# Finding the biaxial strain in the (001) plane that gives W5Se4S6 (Cm) its target band gap

We want the biaxial strain in the (001) plane at which the band gap of W5Se4S6 (Cm) comes to 1.424 eV, give or take 0.006 eV, and we are finding it with HSE06@PBE in GPAW 26.7.0. For the geometry, we relied on structures relaxed earlier with r2SCAN+D3(BJ). Runs are only possible at -2.4, -1.6, -0.8 and 0 %.

First up is the run at 0 %, which gives 1.507 eV. A value that is too high from the very end of the range narrows things down to one side. Our next run therefore used -0.8 %, and it returned 1.424 eV. That is within the tolerance, so the search ends here after two runs.